## The pressure at which KTaO3 (cubic perovskite) attains a chosen volume per atom

Here the question is at which pressure the volume per atom of KTaO3 (cubic perovskite) comes to 12.21 Å³ (within 0.05 Å³). Calculations with PET-OMat-S in UPET 0.3.1 provide the answer. Runs are available at 0, 5, 10, 15 and 20 GPa and at no other settings.

At 0 GPa, the starting point, the result is 13.06 Å³. The value so far is too high. Since pressure lowers the volume per atom, the next run moved to 5 GPa, which gave 12.73 Å³. From a straight line through the last pair of results, the target should be reached near 12.9 GPa. The nearest setting available to us is 15 GPa, and it yields 12.19 Å³. This is close enough to 12.21 Å³ to satisfy the tolerance, and the search stops at this point.